**Screening of crystals that contain gallium for a specified effective electron mass**

To determine which of 11 crystals that contain gallium has an effective electron mass of 0.265 mₑ (tolerance 0.020 mₑ), successive PBEsol calculations were performed in SIESTA 5.4.2, one candidate at a time. All calculations were carried out on structures relaxed beforehand with PBE. Prior calculations have established the band gap of all the candidates, and we summarise them as follows.

| candidate | band gap (eV) |
|---|---|
| Ga5As4P (R3m) | 0.426 |
| GaInSnO5 (P2/m) | 1.003 |
| AlGaSbP (I2_12_12_1) | 0.400 |
| LuGaO3 (I4/mcm) | 3.485 |
| LuYGa2O6 (P4/mmm) | 2.796 |
| Sc4Ga3BN8 (Pm) | 1.986 |
| La2ScGaO6 (P4/mmm) | 2.930 |
| AlGaSnO5 (P2/m) | 1.825 |
| YGaN2 (P3m1) | 0.820 |
| Ga2B3P2N3 (Cm) | 1.018 |
| AlGa4In3O12 (R3) | 1.755 |

In previous work on crystals that contain gallium, crystals with a larger band gap were found for the most part to have a larger effective electron mass. This observation informed the order in which candidates were examined.

The search started with YGaN2, yielding 0.128 mₑ. Since the value was too low, AlGa4In3O12 was calculated next, its band gap of 1.755 eV being larger. The result was 0.192 mₑ. A linear estimate based on the two latest results puts the target near a band gap of 2.821 eV. The nearest remaining candidate is LuYGa2O6, with 2.796 eV, which yielded 0.478 mₑ. A straight line through the last two results places the target at a band gap of about 2.021 eV. Of the remaining candidates, Sc4Ga3BN8 (1.986 eV) comes closest, and it gave 0.328 mₑ. Fitting a straight line to the last two results suggests a band gap of roughly 1.646 eV. AlGaSnO5, at 1.825 eV, is the closest of the candidates left and gave 0.273 mₑ. As the value lies within the tolerance, this is the crystal sought, found after five runs.